Screening crystals that contain oxygen for a wanted minimum direct gap

Which of these 10 crystals that contain oxygen reaches a minimum direct gap of 0.85 eV (within 0.20 eV)? We check one candidate after another with RPBE calculations in GPAW 26.7.0. We relaxed the structures with LDA first and then ran the calculations on them. Here are the candidates with their known mean atomic mass:

```
candidate	structure	mean atomic mass (u)
MoO3	Pna2_1	36
Si2N2O	Cmc2_1	20
AlIn3O6	R3	47
Ba2ZrTiO6	P4/mmm	51
WO3	P-42_1m	58
Ca2LiLaTi4O12	I4/mmm	30
SiGeO4	P-6m2	27
SnSiO4	C2	35
Si2CO6	C2	18
ScIn3O6	R3	49
```

To choose among the candidates, we lean on earlier results for crystals that contain oxygen. In those, a higher mean atomic mass mostly came with a smaller minimum direct gap.

The first candidate is MoO3, and its minimum direct gap comes out as 1.42 eV.

That is too high, so we pick a crystal with a higher mean atomic mass next: AlIn3O6, whose mean atomic mass is 47 u. It gives 2.20 eV.

AlIn3O6 does not follow the rule of thumb: its result moved away from the target. So the mean atomic mass is not everything, and we continue. To bring the value down, we choose a crystal with a higher mean atomic mass, namely WO3 (58 u). The result is 0.91 eV.

This crystal meets the target of 0.85 eV within the tolerance, and the search ends.